# Adjusting pressure in HfPbO3 (cubic perovskite) until the volume per atom matches the target

I want to find the pressure at which the volume per atom of HfPbO3 (cubic perovskite) reaches 13.457 Å³, within 0.050 Å³, using PBEsol calculations in GPAW. For this, I am restricted to runs at 0, 4, 8 and 16 GPa.

First setting tried: 0 GPa. Result: 14.034 Å³.
The current value is too high, and pressure lowers the volume per atom. That points me to 4 GPa, which came out at 13.739 Å³.
The last two runs, joined by a straight line, point to about 7.8 GPa. The closest I can take is 8 GPa, which gives 13.475 Å³.
This is within tolerance, so the search ends after three runs.